Calculations with HSEsol, run in the unnamed code, are used to find the number of layers that brings the band gap of PbO (Pbcm) to 3.664 eV, allowing 0.030 eV either way. Before any of these values were calculated, the structures were relaxed using PBE+D3(BJ). The choice is limited, as the calculations can be carried out only at 1, 2, 3 and 4 layers.

At 2 layers, the starting point, the result is 3.248 eV. That is too low, and a single run does not show which way to go, so a second is made at 1 layer. It gives 3.649 eV. This falls within the tolerance of the target, and the search ends after two runs.